We looked for the biaxial strain in the (111) plane that brings the band gap of ZnTe (zinc blende) to 2.02 eV (tolerance 0.02 eV), calculating with HSE06 in VASP. The crystal structures had been relaxed beforehand with r2SCAN. The settings open to us are limited to 0, +0.75, +1.5 and +2.25 %.

The run at 0 % comes out at 2.24 eV. Starting from an extreme setting gave a value above the target. That leaves only the settings on one side, and +0.75 % comes next, at 2.13 eV. Linearly, the target should lie near +1.50 %. The closest setting available is +1.5 %, and it gives 2.03 eV. That is within the tolerance of the target, so the search stops here.

The table below summarises each run in turn, in the order carried out.

```
strain (%)  band gap (eV)
0                    2.24
0.75                 2.13
1.5                  2.03
```